We look for the thickness of a film with (001) faces that brings the band gap of SiO2 (P4_12_12) to 4.41 eV within 0.02 eV, calculating with r2SCAN in the unnamed code. Within this protocol, a run can be made at each of 5.3, 10.6, 15.8 and 21.1 Å, and at no setting outside this list.

Starting at 15.8 Å, the result is 4.49 eV. The result exceeds the target. With only one run the direction is unclear, so 10.6 Å is tried as a second point and gives 4.42 eV. The result lies close enough to the target of 4.41 eV, and the search stops after two runs.